Calculations with PBEsol in VASP 6.6.1 serve to determine the share of Si replaced by Hf at which SiO2 (rutile) reaches a lattice parameter a of 4.74 Å, within 0.03 Å. Calculations can be carried out only at the following settings: 0, 25, 50, 75 and 100 %.

The search starts at 25 %, which gives 4.37 Å. The result lies below the target, but one run cannot tell which way to move. At 50 %, the second run gives 4.51 Å.

From a linear estimate through the last two runs, the target lies near 91 %. The run at 100 %, the closest available, gives 4.81 Å. The results at 50 % and 100 % lie on either side of the target. A run at 75 %, between them, gives 4.66 Å. The search ends without a match. Settings 75 % and 100 % are neighbours, and their results bracket the target of 4.74 Å, yet both fall outside the tolerance. Of the two, 100 % comes closest at 4.81 Å. Linear interpolation places the target at about 88 %.